A hunt through crystals of space group Pm for a given formation energy

Among 14 crystals of space group Pm, we search for one with a formation energy of -0.7051 eV/atom, within 0.1000 eV/atom, calculating each candidate in turn with SevenNet-0 in SevenNet 0.13.0. The following table collects the mean nearest-neighbour distance of each candidate, as known from earlier calculations.

```
candidate,mean nearest-neighbour distance (Å)
Si5Ge8Sn6C,2.44
CuPb3Te2Se2,2.78
Y2SiGeO7,1.79
Ni6Pd2SiGe7,2.39
Al3GaSb2As2,2.53
GdY3Al4O12,1.99
Al5CoCuIrRu2,2.53
Al3CoNi3Pt,2.47
Hf2Ta3MnSb2,2.72
Mg6ZnCd3O10,2.17
Pt4Si3Ge3,2.44
AlInSbAs,2.60
AlGa2InPN3,2.03
Ti2NbAl5Co4,2.53
```

The search draws on a trend in earlier results for crystals of space group Pm. Those with a larger mean nearest-neighbour distance mostly show a higher formation energy.

1. The first candidate is AlInSbAs, and its formation energy comes out at -0.2362 eV/atom.
2. That is too high, so we pick a crystal with a smaller mean nearest-neighbour distance: Al3CoNi3Pt, with 2.47 Å. It gives -0.6263 eV/atom.

With that, the search finds its crystal and ends.